Which of 14 crystals that contain barium has a formation energy of −1.3669 eV/atom, within 0.0900 eV/atom? The formation energy is calculated for one candidate at a time with PBEsol in VASP. Earlier calculations give the following volumes per atom for the candidates.

| candidate | structure | volume per atom (Å³) |
|---|---|---|
| BaNaInP2 | P-4m2 | 33.307 |
| Ba3SrSi8 | Cmmm | 23.920 |
| BaCaSn2O6 | I-42m | 13.379 |
| BaBeTe2 | R-3m | 29.279 |
| BaHfBi2O6 | R32 | 16.526 |
| Ba4CoCuHg2O8 | I4/mmm | 17.883 |
| Ba3Nb2PbO9 | P6_3/mmc | 16.582 |
| BaMgPCl | P4/nmm | 27.038 |
| Ba3ZrTi2S9 | P4mm | 22.659 |
| BaHgAs | P6_3/mmc | 28.948 |
| Ba3SrBr2N2 | Pm | 27.117 |
| BaCaZrNbO6 | Amm2 | 13.699 |
| Ba3SeO2 | I4/mmm | 27.049 |
| Ba2VInO6 | Fm-3m | 13.189 |

Among crystals that contain barium, a larger volume per atom has mostly gone with a higher formation energy in earlier results. The choice of candidates follows this rule.

1. Calculation begins with Ba3ZrTi2S9, whose formation energy is −1.7474 eV/atom.
2. To raise the result, BaMgPCl, with a larger volume per atom of 27.038 Å³, is calculated next: −1.2991 eV/atom.

It is thus the crystal sought, found after two runs.